## The thickness of a film with (11-20) faces at which ZnSe (R3m) reaches a given ionisation energy

Question: at which thickness of a film with (11-20) faces does the ionisation energy of ZnSe (R3m) reach 5.786 eV, within 0.008 eV? Calculations with PBEsol in the unnamed plane-wave code answer it. Runs can be made only at 4, 6, 8 and 10 Å. Settings in between cannot be run.

The first run is at 8 Å. It gives 5.768 eV. A second run is needed to find the direction, since the value is too low. At 10 Å it gives 5.716 eV.

The last step went the wrong way. The next run is at 6 Å, on the other side. It gives 5.788 eV. The target was 5.786 eV. This result is within the tolerance, so the search ends.